One candidate at a time, PET-OMat-S calculations in UPET give the elastic constant C11 of 10 crystals that contain antimony, until one reaches 61.35 GPa within 2.00 GPa.

The table lists the volume per atom of every candidate, taken from earlier calculations.

| candidate | structure | volume per atom (Å³) |
|---|---|---|
| Ni6SbSe2 | I4mm | 14.173 |
| InAgAu2Sb | P3m1 | 23.238 |
| SrHfBi2Sb4 | P4/mmm | 28.478 |
| Mg4PbSb2P2 | P4/mmm | 27.596 |
| Cu2SnSb | P-6m2 | 19.484 |
| AlSb | Pa-3 | 27.466 |
| CdSnSb2 | I-42d | 36.313 |
| AlIn2SbP2 | I4mm | 23.682 |
| GaAlSb2 | R3m | 30.131 |
| La2CoCuSb4 | P-4m2 | 24.750 |

Among crystals that contain antimony, a larger volume per atom has mostly gone with a lower elastic constant C11 in earlier results, and the search uses this.

For Ni6SbSe2, calculated first, the result is 161.78 GPa.

To lower the result, we choose CdSnSb2, whose volume per atom of 36.313 Å³ is larger. The calculation gives 45.94 GPa.

This is too low, so a crystal with a smaller volume per atom is next: GaAlSb2, with 30.131 Å³. It gives 91.70 GPa.

No crystal meeting the condition was found in three runs. Taken together with the guiding rule, the results narrow the wanted volume per atom to the interval between 30.131 Å³ and 36.313 Å³. The untried candidates all lie outside it, so the search ends. The closest value obtained was 45.94 GPa, for CdSnSb2.